Finding the strain along [0001] under uniaxial stress that gives Si3Sn (R3m) a chosen mean nearest-neighbour distance

The question is which strain along [0001] under uniaxial stress brings the mean nearest-neighbour distance of Si3Sn (R3m) to 2.4348 Å, within 0.0020 Å. Calculations with SCAN in VASP answer it. Runs are possible only at -3, -1.5, 0, +1.5 and +3 %.

The search starts at 0 %. The result is 2.4103 Å.

So far the result is too low. Since stretching a crystal usually moves its atoms apart, the next setting is +3 %. It gave 2.4341 Å. This meets the target of 2.4348 Å within the tolerance. The search stops after two runs.